Screening crystals that contain gallium for a chosen band gap

Among 12 crystals that contain gallium, we are looking for one with a band gap of 0.520 eV, within 0.100 eV. We compute the band gap for one crystal after another, using PBE in SIESTA 5.4.2. We took the structures as relaxed with PBEsol and did not relax them again.

Here is the mean atomic mass of each candidate, known before the search starts.

| candidate | mean atomic mass (u) |
|---|---|
| Sr2GaAsN4 (P4mm) | 47.0 |
| Mg3ScGaO6 (R3m) | 25.8 |
| Ga3In2SbAs4 (Cm) | 86.0 |
| ScGa3O6 (R-3) | 35.0 |
| MgScGaO4 (R3m) | 29.0 |
| Sr3NbGaO7 (I4mm) | 44.8 |
| Ga3In3Sb5P (P31m) | 99.5 |
| Sc2Ga2SiO8 (C2/m) | 29.6 |
| Ca2GaAg (Amm2) | 64.4 |
| LaYGa2O6 (R32) | 46.3 |
| AlGa7Sb2As6 (Pm) | 75.5 |
| Sc3GaInN5 (Cm) | 38.9 |

Earlier results for crystals that contain gallium show that those with a higher mean atomic mass mostly have a smaller band gap, and we use this to guide the choice.

The first candidate is Sr2GaAsN4, which gives 0.000 eV.

As the result falls short of the target, Sc3GaInN5, with a lower mean atomic mass of 38.9 u, is calculated next and gives 1.032 eV.

The linear estimate from the last two results is a mean atomic mass of about 42.9 u. We take Sr3NbGaO7 (44.8 u), the closest one left, and get 0.469 eV.

This is the crystal we were looking for, so the search ends here.